### Finding a crystal with a wanted band gap among crystals that contain potassium

The question here is which of 12 crystals that contain potassium has a band gap of 2.301 eV, within 0.300 eV. The band gap is calculated one candidate at a time with GLLB-SC in GPAW 26.7.0. The crystal structures used here had been relaxed beforehand with a different method, LDA. The mean atomic mass of each candidate is already known and is listed in the table below.

| candidate | structure | mean atomic mass (u) |
|---|---|---|
| K2BrCl | R-3m | 48.4 |
| KNO3 | Pmmn | 20.2 |
| K2TeCl6 | Fm-3m | 46.5 |
| KMgSb | P4/nmm | 61.7 |
| K2Te | P6_3/mmc | 68.6 |
| K2Se | P6_3/mmc | 52.4 |
| K2Zn3TeN2 | P6/mmm | 53.7 |
| K2PtSeS | Pmmm | 76.9 |
| K2SiF6 | Fm-3m | 24.5 |
| K3ClO | Pm-3m | 33.7 |
| KNO3 | Pnma | 20.2 |
| K2S | P6_3/mmc | 36.8 |

Earlier results for crystals that contain potassium show that those with a higher mean atomic mass mostly have a lower value of the band gap. This was used to guide the choice of candidates.

1. Starting with K2Te, the band gap comes out as 4.169 eV.
2. This is too high, so the next candidate has a higher mean atomic mass: K2PtSeS, with 76.9 u. It gives 2.081 eV.

This result is close enough to the target of 2.301 eV, so the search ends with this crystal after two runs.